## Screening crystals of space group P-4m2 that contain nitrogen by band gap

Goal: a band gap of 1.42 eV, within 0.10 eV, among 13 crystals of space group P-4m2 that contain nitrogen. Candidates are calculated singly with HSE06 in VASP. All calculations start from structures that had been relaxed with PBEsol.

For all candidates, the mean atomic mass is known in advance:

| candidate | mean atomic mass (u) |
|---|---|
| ScInN2 | 46.95 |
| Pt2NCl | 109.90 |
| ScAlN2 | 24.99 |
| B2AsN | 27.64 |
| ScBN2 | 20.95 |
| RbYCdN2 | 62.96 |
| In2AsN | 79.64 |
| GaInN2 | 53.14 |
| ScGaN2 | 35.67 |
| Ga2SbN | 68.80 |
| RbTiCuN2 | 44.98 |
| Ga2PN | 46.11 |
| Ga2AsN | 57.09 |

Guide for the search: in earlier results for crystals of space group P-4m2 that contain nitrogen, a higher mean atomic mass mostly came with a smaller band gap. First comes In2AsN, whose band gap is 0.00 eV. The result is too low. With a lower mean atomic mass of 53.14 u, GaInN2 is next and gives 1.42 eV. Its value matches the target of 1.42 eV within the tolerance, so this is the crystal we were looking for.